# Locating the share of Si replaced by Sn at which Si3Ge3N8 (P-6) reaches a target formation energy

This section determines the share of Si replaced by Sn that gives Si3Ge3N8 (P-6) a formation energy of 0.219 eV/atom, within 0.030 eV/atom, from PBE calculations in GPAW. The available settings are limited to 0, 33.3, 66.7 and 100 %.

We start at 33.3 % and obtain −0.201 eV/atom. Since one run alone does not reveal the direction and the value is too low, we try 0 % next and obtain −0.488 eV/atom. A linear estimate from the last two runs places the target near 82 %. We run the closest available setting, 66.7 %, and obtain 0.027 eV/atom. A straight line through the last two runs reaches the target at about 92 %. The nearest available setting is 100 %, which gives 0.210 eV/atom. This lies within the tolerance of the target, and the search ends here.